## Searching crystals that contain gallium for a crystal with a given transverse speed of sound

Among 9 crystals that contain gallium, the search looks for one with a transverse speed of sound of 3.418 km/s, within 0.090 km/s. Each candidate is calculated separately with MACE-MPA-0 in MACE.

The following table lists the volume per atom for each candidate, taken from earlier calculations.

```
candidate	volume per atom (Å³)
AlGaIn2S6 (P-6m2)	21.21
YSc4GaN6 (P2/m)	11.83
Sc2Ga2SiO8 (C2/m)	11.88
CrGaO3 (R3c)	10.16
GaTlAsP (Pmm2)	25.65
Al2Ga4SbAs5 (P3m1)	24.53
Ga2BP3 (P3m1)	17.68
GaCd2CuSe4 (Cm)	26.43
GaIn4AsP4 (Imm2)	26.05
```

Earlier results for crystals that contain gallium show that those with a larger volume per atom mostly have a lower transverse speed of sound. The search uses this to choose the next candidate.

For GaTlAsP, the first candidate, the result is 1.841 km/s. The result lies below the target. Next is Ga2BP3, whose volume per atom of 17.68 Å³ is smaller, and the calculation gives 3.360 km/s. The value meets the target 3.418 km/s within the tolerance, so this crystal is the result of the search.